For GaAlSb2 (R3m), runs with LDA in VASP 6.6.1 were used to locate the biaxial strain in the (0001) plane that gives a minimum direct gap of 0.48 eV ± 0.01 eV. Results exist for the settings -3, -2, -1 and 0 % only. Intermediate settings were not computed.

The search begins at 0 %, where the result is 0.31 eV. A value that is too low at the outermost setting leaves only one direction open. This was the outcome of the first run, and the search continued with -1 %, which gave 0.40 eV. On a straight line through the last two results, the target lies at approximately -1.9 %. At -2 %, the closest available setting, the value is 0.48 eV. The search therefore ends, having required three runs in total.